Which strain along [100] under uniaxial stress gives Ba2TaRuO6 (P4/mmm) a mean nearest-neighbour distance of 2.1643 Å, within 0.0010 Å? This is found by calculation, with MACE-MPA-0 in MACE. Runs are possible only at -3, -2, -1 and 0 %.

Starting at -2 %, the value comes out at 2.1667 Å.

So far the result is too high. It is known that stretching a crystal usually moves its atoms apart. The search therefore moves to -3 %, which gives 2.1610 Å. The results for -3 % and -2 % lie on either side of 2.1643 Å. These are adjacent settings, so there is nothing left to try, and neither is within the tolerance. Of the two, -2 % comes closer with 2.1667 Å. Interpolating linearly gives about -2.4 % for the target.